This exercise looks for a minimum direct gap of 2.042 eV, within 0.100 eV, among 14 crystals of three elements. Candidates are run one after the other with LDA in VASP. Structure relaxation was done separately, with HSE06, before these runs. The mean atomic mass of every candidate is already known and is listed below.

```
candidate,structure,mean atomic mass (u)
ZrZnN2,P3m1,46.2
SnPb6Te7,R-3m,161.1
Mg2GeO4,I-42d,26.5
HfGeO4,I4_1/a,52.5
Al2GeSe,I-42d,51.4
LuNbO4,I4_1/a,55.3
ScNbO4,I4_1/a,33.6
MgSnO3,R-3,38.2
ZnSnO3,R-3,46.4
YVO4,I4_1/amd,34.0
K2MoO4,spinel,34.0
CdGeP2,I-42d,61.7
ZnMoO4,P2/c,37.6
SnPbO3,I4/mcm,74.8
```

For crystals of three elements, earlier results link a higher mean atomic mass to a smaller minimum direct gap in most cases. The choice of candidates follows this rule.

Starting with LuNbO4, we get 3.867 eV. Since the value is above the target, the next choice is SnPbO3, whose mean atomic mass is higher at 74.8 u. The result is 2.031 eV. This is the crystal the search was looking for.